We look for a crystal among 12 crystals of three elements whose elastic constant C12 is 56 GPa, to within 5 GPa. Candidates are calculated one by one with revPBE in GPAW.

For each candidate, the mean nearest-neighbour distance from earlier calculations is as follows.

```
candidate	mean nearest-neighbour distance (Å)
Al2SbAs (P-4m2)	2.574
Al2SbAs (P3m1)	2.559
GaBP2 (P3m1)	2.107
AlFe2Mo (Heusler)	2.547
LiInTe2 (P-4m2)	2.819
LiZnP (half-Heusler)	2.515
LiZnAs (half-Heusler)	2.611
VAlFe2 (Heusler)	2.489
TlPbI3 (cubic perovskite)	3.496
YNiBi (half-Heusler)	2.826
YPtBi (half-Heusler)	2.934
RbPbI3 (cubic perovskite)	3.515
```

For crystals of three elements, earlier results suggest that a larger mean nearest-neighbour distance usually comes with a lower elastic constant C12, and the search follows this. First we calculate VAlFe2, which gives 120 GPa. The result lies above the target, so the search moves to a larger mean nearest-neighbour distance. YPtBi, at 2.934 Å, gives 57 GPa. This crystal is the one the search was for. It took two runs to find it.